### Selecting from crystals of four elements by maximum zone-centre phonon frequency without LO shift

This record asks which of 12 crystals of four elements has a maximum zone-centre phonon frequency without LO shift of 869.55 cm⁻¹, to within 20.00 cm⁻¹. The maximum zone-centre phonon frequency without LO shift is calculated for one candidate at a time with PBE in Quantum ESPRESSO 7.5. Values of volume per atom from earlier calculations are listed for every candidate below.

| candidate | volume per atom (Å³) |
|---|---|
| LaAgSeO (P3m1) | 23.985 |
| Ba2MgWO6 (Fm-3m) | 13.740 |
| ScAl2GaN4 (P3m1) | 11.867 |
| SrLi3InTe4 (P-43m) | 34.496 |
| YAl2InN4 (P-42m) | 13.638 |
| Sr2ZnWO6 (Fm-3m) | 12.956 |
| CoPdSeO (R3m) | 14.454 |
| Li4PbSe2I2 (P4/mmm) | 28.304 |
| Cs2LiLaCl6 (Fm-3m) | 31.878 |
| GaInB2N4 (P-42m) | 9.382 |
| Ba2CaTeO6 (I4/m) | 15.380 |
| HgSiPN (P3m1) | 17.723 |

For crystals of four elements, earlier results link a larger volume per atom to a lower maximum zone-centre phonon frequency without LO shift in most cases, so candidates were chosen with this in mind.

SrLi3InTe4 is calculated first and gives 333.60 cm⁻¹.

The value is below the target, so Ba2CaTeO6 is chosen for its smaller volume per atom of 15.380 Å³. Its result is 691.68 cm⁻¹.

As the result falls short of the target, the next candidate has a smaller volume per atom. GaInB2N4 (9.382 Å³) yields 881.57 cm⁻¹.

This crystal is therefore the one sought, and the search ends here.